### The minimum direct gap of crystals of space group I-42m and the search for a target value

The aim was to find, among 11 crystals of space group I-42m, a crystal with a minimum direct gap of 1.0 eV within 0.1 eV. Calculations used PBEsol in the unnamed code, one candidate after another. For each candidate, the mean nearest-neighbour distance is known from earlier calculations, as shown in the following table.

| candidate | mean nearest-neighbour distance (Å) |
|---|---|
| BaCaZr2O6 | 2.191 |
| KTl2AsO4 | 2.087 |
| Zr2HfTiO8 | 1.977 |
| Ca2AlAgTe4 | 2.748 |
| Mg2GaAuS4 | 2.348 |
| LaScGa2O6 | 2.021 |
| TaCu3S4 | 2.270 |
| BaZr2PbO6 | 2.215 |
| Zr2HfTiS8 | 2.428 |
| Zr2HfTiSe8 | 2.559 |
| Zn2AlAgSe4 | 2.436 |

We guided the choice by a trend seen in earlier results for crystals of space group I-42m. Those with a larger mean nearest-neighbour distance mostly show a smaller minimum direct gap.

For BaZr2PbO6, the first candidate, the minimum direct gap is 3.4 eV.

To lower the result, we chose Zr2HfTiSe8, whose mean nearest-neighbour distance is larger (2.559 Å). This gives 0.2 eV.

The linear estimate for the mean nearest-neighbour distance is 2.473 Å. Among those left, Zn2AlAgSe4 is closest, at 2.436 Å. Its value is 1.0 eV.

This crystal meets the target of 1.0 eV, and the search ends.